Task: find the biaxial strain in the (001) plane that brings the volume per atom of ZrHfO4 (P-4m2) to 11.058 Å³ (tolerance 0.020 Å³). Method: LDA, program: GPAW. The calculations are restricted to the settings 0, +0.8, +1.6 and +2.4 %.

The search begins at 0 %, where the value is 10.632 Å³. With the value too low, the next setting is chosen on the side indicated by physics: stretching a crystal usually gives it more volume. This gives +1.6 %, with the result 10.904 Å³. The linear estimate from the last two runs is about +2.51 %. The next run is at the nearest setting, +2.4 %, and gives 11.044 Å³. The deviation from the target 11.058 Å³ is within the tolerance. The search ends here.